### How to screen crystals of the Cu3Au type that contain rhodium for a target mean nearest-neighbour distance

This search goes through 12 crystals of the Cu3Au type that contain rhodium to find one with a mean nearest-neighbour distance of 2.8252 Å, within 0.0060 Å. The mean nearest-neighbour distance is calculated with LDA in GPAW 26.7.0, one candidate at a time.

We already know the mean atomic mass of all candidates. It is listed below.

```
candidate  mean atomic mass (u)
Al3Rh                        46
TiRh3                        89
AgRh3                       104
NbRh3                       100
TaRh3                       122
Ag3Rh                       107
AuRh3                       126
Au3Rh                       173
Ga3Rh                        78
VRh3                         90
CrRh3                        90
HfRh3                       122
```

Since earlier results for crystals of the Cu3Au type that contain rhodium show that a higher mean atomic mass mostly comes with a larger mean nearest-neighbour distance, the mean atomic mass gives us a hint about where to look.

As a first try, TiRh3 gives 2.6699 Å.

That falls short, so the next candidate is Au3Rh, with a higher mean atomic mass of 173 u. Its result is 2.8280 Å.

This crystal matches the target, which ends the search after two runs.